The question for this part of the work was at what biaxial strain in the (100) plane the volume per atom of TaCo2Rh (P4/mmm) comes to 12.749 Å³, within 0.020 Å³. We answered it with PET-OMat-S calculations in UPET. The calculations could only be carried out at -3, -2, -1 and 0 %, so the answer has to be read from these settings.

A first run at 0 % yielded 12.992 Å³.

The value obtained so far was too high, and since stretching a crystal usually gives it more volume, the search moved to -2 %, which gave 12.737 Å³.

That is close enough to the target of 12.749 Å³, and no further runs were needed.